Finding the biaxial strain in the (001) plane that gives Nb3Sn (Pm-3n) a target density

At which biaxial strain in the (001) plane does Nb3Sn (Pm-3n) attain a density of 8.450 g/cm³, within 0.020 g/cm³? MACE-MPA-0 calculations in MACE 0.3.16 address this. We considered exclusively the values 0, +1, +2 and +3 %.

Initially, at 0 %, the value is 8.675 g/cm³. At this stage the result is too high. It is known that stretching a crystal usually lowers its density. The search therefore moves to +1 %, which yields 8.564 g/cm³.

A straight line through the last two runs reaches the target near +2.0 %. The nearest available setting, +2 %, gives 8.454 g/cm³. Agreement with the target of 8.450 g/cm³ is within the tolerance, which concludes the search after three runs.